Here is the search for a Debye temperature of 613.06 K, within 20.00 K, among 11 crystals that contain indium. Each candidate was calculated in turn with PBEsol in Quantum ESPRESSO. Earlier calculations already give the volume per atom of every candidate, listed below.

| candidate | structure | volume per atom (Å³) |
|---|---|---|
| Sc6In2CN | Fm-3m | 17.71 |
| Y3Sc2InN6 | P-3m1 | 12.93 |
| InAlSb2 | P3m1 | 31.74 |
| NaInS2 | R-3m | 20.72 |
| Na3YIn2S6 | C2/m | 21.25 |
| In2O3 | R-3c | 12.66 |
| Ti6AlInC2 | Fm-3m | 14.50 |
| Ga2InSb3 | Imm2 | 30.43 |
| InSiP | R3m | 23.45 |
| ScAl2InN4 | R3m | 10.09 |
| Sc3InB | Pm-3m | 19.90 |

For crystals that contain indium, previous results suggest that the volume per atom and the Debye temperature mostly move in opposite directions. Candidates with a larger volume per atom should therefore have a lower Debye temperature, and I chose on that basis.

I started with Ga2InSb3, which gave 230.10 K.

To bring the value up, I chose Ti6AlInC2, with a smaller volume per atom of 14.50 Å³, and it gave 610.41 K.

This one fits, and the search ended after two runs.